## Which strain along [0001] under uniaxial stress brings Al4SbAs2P (R3m) to the wanted volume per atom

You wanted to know at which strain along [0001] under uniaxial stress Al4SbAs2P (R3m) has a volume per atom of 23.94 Å³, to within 0.01 Å³. I ran MACE-MPA-0 in MACE at several settings to find out. For the setting itself, the options are limited to -0.5, 0, +0.5 and +1 %.

The run at +0.5 % came first, with 24.00 Å³. With the current value too high, and given that stretching a crystal usually gives it more volume, the sensible next step was -0.5 %. It produced 23.89 Å³. Drawing a straight line through the last two results puts the target near -0.05 %, so I went to the closest setting, 0 %, and got 23.94 Å³. With that, the target of 23.94 Å³ is met within the tolerance, and the search is done.

Below is a table of all the runs described above, in the order I made them.

| strain (%) | volume per atom (Å³) |
|---|---|
| 0.5 | 24.00 |
| -0.5 | 23.89 |
| 0 | 23.94 |